The question is which of 14 crystals of space group P-4m2 has an elastic constant C11 of 70.6 GPa, within 10.0 GPa. We calculate the elastic constant C11 for one candidate at a time, with PBEsol in VASP. Earlier calculations already give the mean nearest-neighbour distance for every candidate. These values are collected in the following table.

```json
[
  {"candidate": "Si7Ge", "mean nearest-neighbour distance (Å)": 2.36},
  {"candidate": "CdCuO2", "mean nearest-neighbour distance (Å)": 2.02},
  {"candidate": "AlIn3As4", "mean nearest-neighbour distance (Å)": 2.57},
  {"candidate": "GaAl3N4", "mean nearest-neighbour distance (Å)": 1.90},
  {"candidate": "GaBP2", "mean nearest-neighbour distance (Å)": 2.10},
  {"candidate": "AlGa3As2N2", "mean nearest-neighbour distance (Å)": 2.14},
  {"candidate": "TiSi3C4", "mean nearest-neighbour distance (Å)": 1.91},
  {"candidate": "HgZnTe2", "mean nearest-neighbour distance (Å)": 2.69},
  {"candidate": "MgCuO2", "mean nearest-neighbour distance (Å)": 1.95},
  {"candidate": "ZnHgSe2", "mean nearest-neighbour distance (Å)": 2.51},
  {"candidate": "YInN2", "mean nearest-neighbour distance (Å)": 2.20},
  {"candidate": "Zn3CdO4", "mean nearest-neighbour distance (Å)": 2.00},
  {"candidate": "Al2CS", "mean nearest-neighbour distance (Å)": 2.07},
  {"candidate": "Al2Ga2SbAs3", "mean nearest-neighbour distance (Å)": 2.49}
]
```

Previous results for crystals of space group P-4m2 suggest a rule we can use here: a larger mean nearest-neighbour distance mostly comes with a lower elastic constant C11. We pick candidates accordingly.

For ZnHgSe2, the first candidate, the elastic constant C11 is 87.2 GPa. Since we are above the target, we move to a larger mean nearest-neighbour distance. AlIn3As4, at 2.57 Å, gives 103.2 GPa. AlIn3As4 does not follow the rule of thumb: its result lies further from the target. This shows that the mean nearest-neighbour distance is not all that matters. The search continues. We are above the target and go to a larger mean nearest-neighbour distance: the calculation for HgZnTe2, with a mean nearest-neighbour distance of 2.69 Å, yields 72.7 GPa. The search is complete: this is the crystal we were after, found after three runs.